Target: a density of 7.362 g/cm³ for TaMoSe3S (P3m1), with a tolerance of 0.030 g/cm³. The setting to vary is the biaxial strain in the (0001) plane, and the calculations use PBE+D3(BJ) in GPAW. We can only run the calculations at -2, -1, 0, +1 and +2 %.

The first run, at 0 %, gives 7.607 g/cm³. So far the result is too high. We know that stretching a crystal usually lowers its density, so the next run uses +1 %. It gives 7.480 g/cm³. The linear estimate from the last two runs puts the target near +1.9 %. We run at +2 %, the closest setting available, and get 7.358 g/cm³. That result is close enough to the target of 7.362 g/cm³, and we stop after three runs.